Using PBEsol in the unnamed plane-wave code, we searched for the biaxial strain in the (0001) plane at which NiAs (NiAs type) has a strain normal to the plane of 2.02 %, within 0.20 %. Only -2, -1, +1 and +2 % are available as settings for the runs.

We started at +2 %. This gives -1.72 %.

The current result is too low. Because a crystal that is stretched in a plane usually gets thinner across it, the search moved to -1 %, which gave 0.99 %.

The linear estimate is -2.1 %. The nearest setting we can use is -2 %. It gives 2.06 %.

The search stops here, since the result matches 2.02 % within the tolerance.

The following table gives every run, in the order in which it was carried out.

```
strain (%)  normal strain (%)
2                       -1.72
-1                       0.99
-2                       2.06
```